**Matching a target band gap in CsAu (CsCl type) by varying the pressure**

The task is set for CsAu (CsCl type). At which pressure does its band gap come to 0.683 eV, within 0.010 eV? Calculations with PBE in Elk are used to answer this. Relaxation of the structures was done beforehand, with PBEsol. No settings other than 0, 1.5, 3 and 4.5 GPa can be used for the runs.

The search is started at 1.5 GPa. The result is 0.762 eV. Too high a value is obtained. One run does not show the direction. A second run is therefore made at 4.5 GPa, with 0.616 eV. The last two runs are joined by a straight line. It meets the target at about 3.1 GPa. At 3 GPa, the nearest setting, 0.679 eV is found. At 3 GPa, 0.679 eV is obtained. This meets the target of 0.683 eV. In all, three runs were made.